To find the share of Sc replaced by Al that brings the transverse speed of sound of ScN (rock salt) to 6.312 km/s (tolerance 0.050 km/s), we ran a series of PBEsol calculations in VASP 6.6.1. Only the settings 0, 25, 50, 75 and 100 % are accessible in the present set of runs.

Starting from 75 %, we obtain 6.887 km/s. The value exceeds the target, and with a single run the direction is unknown. At 100 %, a second calculation gives 7.460 km/s. From a straight line through the two most recent points, the target lies at roughly 50 %. At 50 %, the closest setting available, we obtain 6.526 km/s.

The last step went in the right direction but not far enough, so we continued to 25 %, which gives 6.298 km/s. The result agrees with the target of 6.312 km/s within the tolerance, so the search stopped here. A value of exactly 6.312 km/s corresponds, by interpolation, to roughly 26.5 %.